A worked search: effective hole mass across crystals that contain scandium

This example shows how to search 13 crystals that contain scandium for an effective hole mass of 0.440 mₑ, to within 0.070 mₑ, by calculating the effective hole mass of one candidate at a time with LAK in VASP 6.6.1. The crystal structures used here had already been relaxed with r2SCAN, which is a different method.

Before we begin, it helps to look at the band gap of each candidate, known from earlier calculations.

```json
[
  {"candidate": "YSc6GaN8", "structure": "P-1", "band gap (eV)": 0.947},
  {"candidate": "ScGaBN3", "structure": "P-3m1", "band gap (eV)": 1.031},
  {"candidate": "LaLuSc2O6", "structure": "P-3m1", "band gap (eV)": 3.612},
  {"candidate": "Lu2YScO6", "structure": "R3", "band gap (eV)": 4.647},
  {"candidate": "ScTaO4", "structure": "I4_1md", "band gap (eV)": 3.882},
  {"candidate": "ScB4N5", "structure": "R3m", "band gap (eV)": 1.714},
  {"candidate": "Sc2AlN3", "structure": "C2/m", "band gap (eV)": 1.065},
  {"candidate": "ScAlMgO4", "structure": "R3m", "band gap (eV)": 5.215},
  {"candidate": "MgSc2PbO6", "structure": "Imm2", "band gap (eV)": 0.994},
  {"candidate": "YScAl2O6", "structure": "P2_1/c", "band gap (eV)": 4.052},
  {"candidate": "ScFeBi2O6", "structure": "R-3", "band gap (eV)": 1.829},
  {"candidate": "K2ScAuCl6", "structure": "Fm-3m", "band gap (eV)": 2.460},
  {"candidate": "Sc3AlInN5", "structure": "R3m", "band gap (eV)": 1.505}
]
```

For crystals that contain scandium, earlier results suggest that the effective hole mass is mostly larger where the band gap is larger. This is our guide in choosing the next candidate.

First, ScFeBi2O6: the calculation gives 1.625 mₑ.

The result is above the target, so the next candidate should have a smaller band gap. We choose YSc6GaN8, with 0.947 eV, and get 0.400 mₑ.

That falls within the tolerance, so the search among the crystals is complete.